A wanted band gap among crystals that contain indium

The question is which of 12 crystals that contain indium comes within 0.080 eV of a band gap of 1.913 eV. Calculations with revTPSS in VASP check one candidate at a time. The geometries are those relaxed beforehand with PBE. The table gives the known mean atomic mass of each candidate.

| candidate | structure | mean atomic mass (u) |
|---|---|---|
| LiInS2 | R3m | 46 |
| In2CuAu3SnBi2 | P3m1 | 158 |
| AlGaIn2O6 | R3 | 42 |
| VInSnC | P3m1 | 74 |
| Al3InP4 | Amm2 | 40 |
| InAlSb2 | R3m | 96 |
| NaInO | P4/mmm | 51 |
| AlIn3Cd2O8 | R-3m | 52 |
| Al2In3Sb4As | Cm | 96 |
| In3Au4Sn | Pmm2 | 156 |
| Al2GaInSb4 | P1 | 91 |
| Al3In3Ni2 | P2/m | 68 |

Earlier results on crystals that contain indium guide the selection. Where the mean atomic mass is higher, the band gap is mostly smaller. The first candidate is InAlSb2, with a band gap of 0.412 eV. That is too low, so the next candidate has a lower mean atomic mass: AlGaIn2O6, at 42 u. It gives 2.001 eV. The last two results, joined by a straight line, call for a mean atomic mass near 45 u. Among the candidates left, LiInS2 at 46 u comes nearest and gives 0.876 eV. After three runs, no candidate remains in the expected range. Judging by the results and the rule behind the search, the wanted crystal should have a mean atomic mass between 42 u and 46 u. No untried crystal lies there. The closest result comes from AlGaIn2O6, with 2.001 eV.